Which of 12 crystals that contain phosphorus has a band gap of 1.95 eV, within 0.07 eV? The candidates were calculated one at a time with rSCAN in GPAW 26.7.0 to answer this. Each structure entered these calculations after a prior relaxation with PBE.

For every candidate, the table below gives the mean atomic mass, which was known beforehand.

```
candidate          mean atomic mass (u)
Ga4As3P (Amm2)                       67
Al3Ga2As2P3 (Cm)                     46
LiMgP (P4/nmm)                       21
Ga6SbPSe4 (C2/m)                     74
BaNaGa3P4 (P-43m)                    55
Li5HfP3 (C2/c)                       34
GaIn2As2P (I-4m2)                    80
Al2GaAs2P (Imm2)                     51
Al3Ga2BP6 (P3m1)                     35
ScP (rock salt)                      38
AlGaSbP (Pmm2)                       62
CuRu2P2I2 (F-43m)                    83
```

The choice of candidates was guided by a trend seen earlier for crystals that contain phosphorus: where the mean atomic mass is higher, the band gap is mostly smaller.

The first candidate is AlGaSbP, whose band gap comes out as 0.50 eV.

The value is too low, which points to a crystal with a lower mean atomic mass, and LiMgP, whose mean atomic mass is 21 u, yields 1.93 eV.

This crystal meets the target within the tolerance and ends the search.